Search over the share of Pt replaced by Ag for PtSi (Pnma), target lattice parameter c 5.91 Å, tolerance 0.01 Å. Method PBEsol, program unnamed. Runs can be set up at 0, 6.25, 12.5 and 25 %. Intermediate settings are not possible.

Run 1, at 25 %, gives 6.02 Å. The starting setting was the end of the available range, and its value was too high. The search can move in one direction only. Next: 6.25 %, giving 5.94 Å. Same direction, further: run at 0 %, giving 5.91 Å. That meets the target 5.91 Å within tolerance. Search stopped after three runs.

Each of the runs above appears in the following table, earliest first.

```
share replaced (%)	c (Å)
25	6.02
6.25	5.94
0	5.91
```